### Strain along [0001] under uniaxial stress needed for a chosen band gap in InAlN2 (P3m1)

At which strain along [0001] under uniaxial stress does the band gap of InAlN2 (P3m1) reach 1.16 eV, within 0.01 eV? Calculations with WC in Quantum ESPRESSO 7.5 are used to find out. Runs can be done only at -4.5, -3, -1.5 and 0 %, and at no other settings.

The first run, at 0 %, gives 0.87 eV. Run one used an extreme setting, and its value was too low. That leaves settings on one side only, and -3 % comes next, giving 1.07 eV.

A linear estimate from the last two runs points to about -4.3 %. The closest setting we can use is -4.5 %, and it gives 1.16 eV. This is close enough to 1.16 eV, and the search ends.